**Locating the strain along the line at right angles to a shortest lattice vector under uniaxial stress that yields a desired minimum direct gap for Ga3TeS2 (single layer)**

The aim is a minimum direct gap of 1.61 eV (tolerance 0.01 eV) for Ga3TeS2 (single layer), to be reached by varying the strain along the line at right angles to a shortest lattice vector under uniaxial stress. Calculations use PBE in GPAW. Only the settings 0, +0.75, +1.5 and +3 % are admissible for the calculations.

The first run, at +1.5 %, gives 1.56 eV. Too low, but a single point leaves the direction open, so a second run follows at +3 %. It yields 1.43 eV. Drawing a straight line through the last two results points to about +0.92 %. The run at +0.75 %, closest to this, gives 1.61 eV. The result is close enough to the target of 1.61 eV, so no further runs are needed.

The table below summarizes every run in chronological order.

<table>
<tr><th>strain (%)</th><th>minimum direct gap (eV)</th></tr>
<tr><td>1.5</td><td>1.56</td></tr>
<tr><td>3</td><td>1.43</td></tr>
<tr><td>0.75</td><td>1.61</td></tr>
</table>